To find out which biaxial strain in its plane gives HfS2 (single layer) a band gap of 2.47 eV, within 0.03 eV, we carry out a series of HSE06@PBE calculations in GPAW 26.7.0. These calculations start from structures previously relaxed with r2SCAN. Calculations are available only at the following settings: -1.5, 0, +1.5 and +3 %.

The search opens with a run at 0 %, which gives 2.28 eV. The value is below the target, but a single run does not show the direction, so we try +3 % next and obtain 2.64 eV. A straight line through the last two runs reaches the target at about +1.6 %. The nearest available setting is +1.5 %, which gives 2.47 eV. This is close enough to 2.47 eV to end the search, which took three runs in total.